Calculations with PBEsol in VASP 6.6.1 were made for one candidate after another, to find among 13 crystals that contain lanthanum one with a formation energy of -1.379 eV/atom within 0.100 eV/atom. Earlier calculations had already given the volume per atom of every candidate. These values were as follows.

| candidate | volume per atom (Å³) |
|---|---|
| LiLaHfTiO6 (F-43m) | 12.34 |
| LaAlHg2 (Heusler) | 23.59 |
| SrLaFe2O6 (R32) | 11.01 |
| La2TiAlSe6 (P4/mmm) | 23.37 |
| LaLuO3 (Imma) | 14.54 |
| LiLa2Ag3 (R-3m) | 21.85 |
| La2YSc3O9 (P3m1) | 12.94 |
| La5AsN4 (C2/m) | 20.37 |
| RbLaSe2 (R-3m) | 33.02 |
| LaSi2 (I4_1/amd) | 21.03 |
| LaAuO2 (P6_3/mmc) | 18.91 |
| LaAl2SbO6 (I-42m) | 10.58 |
| La2Zn6SiPb3 (P-6m2) | 21.96 |

Since earlier results for crystals that contain lanthanum had mostly paired a larger volume per atom with a higher formation energy, this relation was used to pick the next candidate.

The first candidate was LaLuO3, with a formation energy of -3.549 eV/atom.

The result fell short of the target, and LaAlHg2, whose volume per atom was 23.59 Å³, was chosen for its larger volume per atom. It gave -0.442 eV/atom.

A linear estimate from the last two results placed the target near a volume per atom of 20.86 Å³. The closest remaining candidate was LaSi2, at 21.03 Å³, which gave -0.729 eV/atom.

This was too high, so a crystal with a smaller volume per atom came next: LaAuO2, with 18.91 Å³. It gave -2.232 eV/atom.

The linear estimate from the last two results pointed to a volume per atom of about 20.11 Å³, and La5AsN4, whose volume per atom was 20.37 Å³, came closest of the remaining crystals. It gave -1.344 eV/atom.

The result matched the target of -1.379 eV/atom within the tolerance, so this crystal was the one sought.